Tuning the Fermi velocity of LiCu2Si (Heusler) by pressure

We look for the pressure at which the Fermi velocity of LiCu2Si (Heusler) reaches 11.02 ×10⁵ m/s, within 0.03 ×10⁵ m/s, using WC in Elk. Prior to these calculations, each structure was relaxed using PBEsol. Only the settings 0, 5, 10, 15 and 20 GPa are available for runs.

A first run at 0 GPa returns 10.68 ×10⁵ m/s. Since the opening run used a limiting setting and its value was too low, only one side is left to try. Running 10 GPa next gives 11.02 ×10⁵ m/s. Since this falls within the tolerance, no further run is needed.